**How to screen crystals of three elements for a target mean nearest-neighbour distance**

This search goes through 14 crystals of three elements to find one with a mean nearest-neighbour distance of 2.562 Å, within 0.040 Å. The mean nearest-neighbour distance is calculated with vdW-DF-cx in SIESTA, one candidate at a time. To guide the choice, the table below gives the known mean atomic mass for every candidate.

| candidate | mean atomic mass (u) |
|---|---|
| ZrPtSi (Pnma) | 104.8 |
| ScInN2 (R-3m) | 46.9 |
| ZrHf3Se8 (C2/m) | 104.9 |
| WSiC2 (P-4m2) | 59.0 |
| BaGa2H2 (P-3m1) | 55.8 |
| PtSnSe4 (P-3m1) | 104.9 |
| NaBiS2 (P4/mmm) | 74.0 |
| Fe2NiPt (Pmmm) | 91.4 |
| LiGaGe (half-Heusler) | 49.8 |
| K3TaO8 (I-42m) | 35.5 |
| ZrPdPb2 (P4/nmm) | 153.0 |
| Ca3SbN (Pm-3m) | 51.2 |
| TiWSi4 (Amm2) | 57.3 |
| TiWO4 (Pmn2_1) | 49.3 |

Earlier results for crystals of three elements show that those with a higher mean atomic mass mostly have a larger mean nearest-neighbour distance. We can use this to guide the choice. Starting with ScInN2, the calculation yields 2.274 Å. This is too low, so a crystal with a higher mean atomic mass is taken next: WSiC2, with 59.0 u. It gives 1.957 Å. Contrary to expectation, WSiC2 moved the result away from the target. The mean atomic mass alone does not decide the outcome, and the search goes on. Because the result is too low, we choose ZrHf3Se8, whose mean atomic mass of 104.9 u is higher. Its result is 2.631 Å. Next, we draw a straight line through the last two results. It meets the target near a mean atomic mass of 100.2 u, so we take ZrPtSi, the closest remaining candidate at 104.8 u, and get 2.575 Å. Here we have found the crystal we wanted, after four runs.